Which of 10 crystals of four elements has a band gap of 1.02 eV, within 0.10 eV? The band gap is calculated for one candidate at a time with rSCAN in GPAW. Before these calculations, all structures had been relaxed with HSE06. Already available for all candidates is the mean atomic mass, listed here.

| candidate | structure | mean atomic mass (u) |
|---|---|---|
| Zn2SiSnO6 | R3 | 37 |
| Sc2CuAgS4 | I-4 | 49 |
| AlGaIn2N4 | Cmmm | 48 |
| Li6PBrO5 | F-43m | 18 |
| BaNbNO2 | P4mm | 55 |
| LaYV2O8 | I-4 | 38 |
| Al5Ga3P4N4 | P1 | 33 |
| In2CdSiAs4 | I-42m | 84 |
| SrNbNO2 | P4mm | 45 |
| Sc2In2P3F3 | C2 | 47 |

For crystals of four elements, earlier results point to a trend: a higher mean atomic mass mostly comes with a smaller band gap. The choice of candidates follows it.

First comes SrNbNO2, whose band gap comes out as 2.15 eV. This is too high, so a crystal with a higher mean atomic mass comes next: BaNbNO2, whose mean atomic mass is 55 u. It gives 1.95 eV. The next candidate, In2CdSiAs4, has a higher mean atomic mass (84 u), as the last result was too high. It gives 0.57 eV. Search outcome: the results so far and the rule guiding the search indicate that the wanted crystal should have a mean atomic mass between 55 u and 84 u. None of the untried candidates falls in that range. The closest value found was that of In2CdSiAs4, at 0.57 eV, after three runs.